The task is to find, among 9 crystals of space group R-3m, a crystal whose Fermi velocity is 11.86 ×10⁵ m/s to within 0.20 ×10⁵ m/s. Each candidate is calculated separately using CP2K with LDA. Before these calculations, the structures had been relaxed with PBEsol.

Here is the mean atomic mass of every candidate, known in advance.

```
candidate  mean atomic mass (u)
FeNi3                      58.0
ZnCrTe2                    93.1
Mo2N                       68.6
ZrCu                       77.4
AgSbTe2                   121.2
AgInTe2                   119.5
CdPb                      159.8
FeCuSe2                    69.3
NiCu                       61.1
```

Among crystals of space group R-3m, earlier results show that a higher mean atomic mass mostly goes with a higher Fermi velocity. I let this guide which candidate to try.

I started with FeCuSe2. Its Fermi velocity comes out as 3.88 ×10⁵ m/s. Since the result is too low, I moved to CdPb, whose mean atomic mass is higher at 159.8 u. The result is 11.80 ×10⁵ m/s. This crystal meets the target of 11.86 ×10⁵ m/s, and I stopped the search here.